Picking a crystal with a given maximum zone-centre phonon frequency without LO shift from crystals with the cubic perovskite structure

Using r2SCAN in VASP 6.6.1, we calculate the maximum zone-centre phonon frequency without LO shift of 12 crystals with the cubic perovskite structure one by one until one comes within 30 cm⁻¹ of 545 cm⁻¹.

The table below lists the bulk modulus for each candidate, as found in earlier calculations.

```
candidate,bulk modulus (GPa)
HfPbO3,185.8
SrHfO3,180.1
CaWO3,216.1
CsGeI3,20.5
CsCaF3,55.8
SrZrO3,166.8
SrPbO3,128.2
CaTiO3,192.1
SnPbO3,177.4
CsGeBr3,25.9
CaSnO3,172.8
BaWO3,205.6
```

Earlier results for crystals with the cubic perovskite structure show that those with a higher bulk modulus mostly have a higher maximum zone-centre phonon frequency without LO shift. We use that to pick the next candidate. Starting with SrHfO3, we get 595 cm⁻¹. That is too high. The next candidate, SrZrO3, has a lower bulk modulus (166.8 GPa) and gives 566 cm⁻¹. This is close enough to the target of 545 cm⁻¹, so the search ends with this crystal after two runs.